### Crystals that contain calcium selected by their effective electron mass

One by one, 12 crystals that contain calcium are calculated with PBE+D3 in CP2K, with the goal of finding an effective electron mass of 0.276 mₑ within 0.010 mₑ.

The minimum direct gap of every candidate is already known from earlier calculations and is collected below.

<table>
<tr><th>candidate</th><th>structure</th><th>minimum direct gap (eV)</th></tr>
<tr><td>CaF2</td><td>fluorite</td><td>7.424</td></tr>
<tr><td>CaS</td><td>rock salt</td><td>3.400</td></tr>
<tr><td>Ca2OF2</td><td>Cmmm</td><td>3.288</td></tr>
<tr><td>CaMg2N2</td><td>P-3m1</td><td>1.919</td></tr>
<tr><td>Ba3CaMg2B3O9F3</td><td>R3</td><td>4.096</td></tr>
<tr><td>CaLi4Se2I2</td><td>P4/mmm</td><td>2.472</td></tr>
<tr><td>Ca4Te3Se</td><td>P-4m2</td><td>2.406</td></tr>
<tr><td>CaO</td><td>rock salt</td><td>4.023</td></tr>
<tr><td>CaMgCl4</td><td>C2/m</td><td>4.639</td></tr>
<tr><td>CaMg2Sb2</td><td>P-3m1</td><td>1.238</td></tr>
<tr><td>CaZnSn2O4</td><td>I4mm</td><td>1.804</td></tr>
<tr><td>SrCa2SnF8</td><td>P4mm</td><td>3.831</td></tr>
</table>

Earlier results for crystals that contain calcium show that those with a larger minimum direct gap mostly have a larger effective electron mass. This trend guides the choice among the candidates.

A first calculation on CaS yields 0.415 mₑ. This is too high, so a crystal with a smaller minimum direct gap is chosen next: CaLi4Se2I2, with a minimum direct gap of 2.472 eV. It gives 0.574 mₑ. The result for CaLi4Se2I2 moved away from the target, against the rule of thumb, so the minimum direct gap is evidently not all that matters. The search continues. As the value is too high, the next candidate should have a smaller minimum direct gap. For CaMg2Sb2, with 1.238 eV, the calculation gives 0.268 mₑ. Since this result falls within the tolerance, this is the crystal that was sought, found after three runs.